We search 9 point defects in crystals that contain arsenic for a maximum gap near the Fermi level of 1.091 eV, allowing 0.030 eV. The candidates are calculated one after another with LDA, using the unnamed code.

The change in volume per atom of the candidates, from earlier calculations, is as follows.

\begin{tabular}{lrrr}
\hline
candidate & crystal structure & defect & change in volume (\%) \\
\hline
Al2Ga2As3P & R3m & Zn-doped, cell of 32 atoms & -0.3 \\
Ga2AsP & R3m & Si-doped, cell of 32 atoms & -0.3 \\
Al2AsP & P3m1 & C-doped, cell of 48 atoms & -2.2 \\
GaAlAs2 & P-4m2 & Si-doped, cell of 32 atoms & 0.0 \\
InAs & zinc blende & Se-doped, cell of 32 atoms & 0.7 \\
PdAs2 & C2/c & Pt-doped, cell of 54 atoms & 0.1 \\
GaAs & wurtzite & Pb-doped, cell of 48 atoms & 2.1 \\
AlGaInAs3 & Cm & Mg-doped, cell of 36 atoms & 0.8 \\
PdAsP & Cc & 8.33\% Ag & 0.7 \\
\hline
\end{tabular}

For point defects in crystals that contain arsenic, earlier results show that change in volume per atom and maximum gap near the Fermi level mostly move in opposite directions: a larger change in volume per atom usually means a smaller maximum gap near the Fermi level. The choice follows from this. For the first candidate, Zn-doped Al2Ga2As3P, the calculation gives 1.023 eV. Too low. A smaller change in volume per atom should help, so the next candidate is C-doped Al2AsP, with a change in volume per atom of −2.2 %. It gives 1.099 eV. Its value matches the target of 1.091 eV within the tolerance, and the search stops after two runs.